The share of Nb replaced by W at which HfNb3O8 (Pmmm) reaches a chosen formation energy

The question is which share of Nb replaced by W gives HfNb3O8 (Pmmm) a formation energy of -2.281 eV/atom, to within 0.040 eV/atom, and it is answered by PBEsol calculations in GPAW 26.7.0. Calculations are available only at 0, 33.3, 66.7 and 100 %, so the answer has to be chosen from among these settings.

Starting at 66.7 %, the result is -2.382 eV/atom.

This is too low, and with a single run it is not clear which way to go, so a second run is made at 33.3 %. It gives -2.587 eV/atom.

That step went the wrong way, so the next run is at 100 %, in the opposite direction, and gives -2.196 eV/atom.

No available setting meets the tolerance. The settings 66.7 % and 100 % are neighbours and their results bracket -2.281 eV/atom, but both miss it by too much. The best we can offer is 100 %, which gives -2.196 eV/atom, while linear interpolation between the two places the target at roughly 85 %.